## The hunt through crystals of space group Cmcm for a given volume per atom

The goal is a crystal with a volume per atom of 9.5 Å³, within 0.3 Å³, from a pool of 9 crystals of space group Cmcm. Calculations with LDA, run in GPAW, check the candidates one by one. We already have the mean atomic mass of each crystal, as listed here.

| candidate | mean atomic mass (u) |
|---|---|
| Ag2Se | 98.2 |
| Li4GeS2O2 | 21.8 |
| BiSbO4 | 65.8 |
| LiTaO3 | 47.2 |
| Li4GeO4 | 18.3 |
| Y3NbO7 | 42.9 |
| HfNi | 118.6 |
| BaPd | 121.9 |
| LiAgS | 49.0 |

Earlier results for crystals of space group Cmcm show that those with a higher mean atomic mass mostly have a larger volume per atom. This guides the choice of the next candidate. The first candidate is LiAgS, with a volume per atom of 17.3 Å³. Since the result is too high, the search turns to Li4GeO4, whose mean atomic mass is lower at 18.3 u. Its result is 9.4 Å³. This crystal meets the target, and the search stops here.